### Biaxial strain in the (100) plane and the density of Zn6Ni5Au (Pmmm)

For Zn6Ni5Au (Pmmm), the biaxial strain in the (100) plane is varied until the density lies within 0.006 g/cm³ of 10.000 g/cm³. The density at each setting is calculated with PBEsol in the unnamed plane-wave code. Runs are available only at 0, +1, +2 and +3 %.

Run 1 at +3 %: 9.969 g/cm³. Because stretching a crystal usually lowers its density, a value that is too low calls for a move toward +1 %. That run gives 10.035 g/cm³. The last two results, joined by a straight line, point to about +2.1 %. We run the nearest available setting, +2 %, and obtain 9.996 g/cm³. This is within the tolerance, and the search ends.